The question is which of 12 crystals that contain germanium reaches a band gap of 0.62 eV, give or take 0.10 eV. Each candidate gets its own WC calculation in SIESTA. All structures had already been relaxed with r2SCAN before these calculations. We already have the mean atomic mass for every candidate, listed below.

| candidate | structure | mean atomic mass (u) |
|---|---|---|
| Sr2Ge | Pnma | 82.6 |
| Si4GePbN8 | Pm | 36.0 |
| HfCo4Ge6 | I-42m | 77.3 |
| SiGe2 | P6_3/mmc | 57.8 |
| ZnAgAuGeTe4 | I-4 | 119.2 |
| Zr2HfGeO8 | Amm2 | 46.8 |
| HfGa4Si2GeO14 | Cm | 36.8 |
| Ge3Sn | P3m1 | 84.1 |
| GeSe2 | Pbcn | 76.9 |
| Ru4Si3Ge | R3 | 70.1 |
| NbRhGe | half-Heusler | 89.5 |
| ScGe3H3S6 | R3m | 35.2 |

So to pick the next candidate, we lean on what earlier results show for crystals that contain germanium: those with a higher mean atomic mass mostly have a smaller band gap. The first candidate is Zr2HfGeO8, which gives 2.50 eV. Too high. Next is NbRhGe, whose mean atomic mass is higher at 89.5 u, and it gives 0.64 eV. That matches the target of 0.62 eV within the tolerance, so this crystal is the one we wanted.